This search looks for the thickness of a film with (100) faces that brings the minimum direct gap of SiO2 (rutile) to 4.599 eV within 0.002 eV, using Quantum ESPRESSO with PBE. The set of settings that can be run is fixed to 4.2, 8.5, 12.7 and 16.9 Å.

Running at 16.9 Å first, we obtain 4.588 eV. With the first run at the end of the range already too low, every remaining candidate lies on one side. The workflow picks 12.7 Å and obtains 4.594 eV. The direction is right and the step was too short. Going on to 8.5 Å, we get 4.599 eV. This meets the target within the tolerance. The search took three runs in total.